The density of states near the Fermi level across crystals that contain yttrium: looking for a given value

This section searches 11 crystals that contain yttrium for one with a density of states near the Fermi level of 0.49 states/eV per atom. A deviation of 0.03 states/eV per atom is allowed. Each candidate is calculated separately with r2SCAN+rVV10 in VASP 6.6.1. Before these calculations, all structures were relaxed with r2SCAN. The following table gives the mean atomic mass of each candidate, which is already known.

<table>
<tr><th>candidate</th><th>mean atomic mass (u)</th></tr>
<tr><td>LaYCu2Sb4 (P4mm)</td><td>105.2</td></tr>
<tr><td>YIn3 (Cu3Au type)</td><td>108.3</td></tr>
<tr><td>Y3Mg3Ag2Au (Amm2)</td><td>83.6</td></tr>
<tr><td>Y2NiO4 (I4/mmm)</td><td>42.9</td></tr>
<tr><td>YB2 (P6/mmm)</td><td>36.8</td></tr>
<tr><td>Y3ZrN4 (Cmmm)</td><td>51.7</td></tr>
<tr><td>Y3Mg3Ag2Hg (Amm2)</td><td>84.0</td></tr>
<tr><td>YGa3Te4 (I422)</td><td>101.1</td></tr>
<tr><td>Y3TiN4 (Cmmm)</td><td>46.3</td></tr>
<tr><td>YScGa2N4 (Cmmm)</td><td>41.2</td></tr>
<tr><td>YGa3 (Cu3Au type)</td><td>74.5</td></tr>
</table>

Earlier results for crystals that contain yttrium show a trend. Those with a higher mean atomic mass mostly have a higher density of states near the Fermi level. We use this to guide the choice. First, Y3Mg3Ag2Hg is calculated. The result is 0.97 states/eV per atom. This result is too high. So the next candidate should have a lower mean atomic mass. I chose YScGa2N4, with a mean atomic mass of 41.2 u. It gives 0.07 states/eV per atom. The result falls short of the target. The next crystal needs a higher mean atomic mass. Y3Mg3Ag2Au fits this with 83.6 u. Its result is 0.88 states/eV per atom. The last result is above the target. So I looked for a lower mean atomic mass. Y3TiN4 has a mean atomic mass of 46.3 u and gives 0.20 states/eV per atom. Since the value is too low, the search moves to a higher mean atomic mass. The next candidate is YGa3, with 74.5 u. It gives 0.38 states/eV per atom. After five runs, no matching crystal was found. The search rule and the earlier results set the expected mean atomic mass between 74.5 u and 83.6 u. However, no untried candidate has a mean atomic mass in this interval. The nearest result belongs to YGa3, with a value of 0.38 states/eV per atom.